# Screening of crystals that contain silicon for a target minimum direct gap

Among 9 crystals that contain silicon, a crystal with a minimum direct gap of 1.0 eV ± 0.2 eV is sought. Candidates are calculated one by one with HSE03 in VASP. The crystal structures were relaxed beforehand with PBEsol. The following table gives the mean atomic mass, known beforehand, for every candidate.

| candidate | structure | mean atomic mass (u) |
|---|---|---|
| Hf2SiGeO8 | Cmm2 | 49 |
| Zr2SiGeO8 | Pmmm | 34 |
| Si3GeO8 | C2 | 24 |
| Si2GeSnO8 | P-4m2 | 31 |
| Si3Ge2 | R-3m | 46 |
| Si3Ge | P-4m2 | 39 |
| SiGe | P-6m2 | 50 |
| Si2Sn | I-4m2 | 58 |
| ZrHfSi2O8 | I-4m2 | 38 |

Among crystals that contain silicon, a higher mean atomic mass mostly goes with a smaller minimum direct gap, according to earlier results. The choice of the next candidate follows this trend.

1. First, Si2Sn is calculated, giving 0.7 eV.
2. The value is below the target. The next candidate, SiGe, has a lower mean atomic mass (50 u) and gives 1.0 eV.

With 1.0 eV, SiGe lies within the tolerance. The search ends after two runs.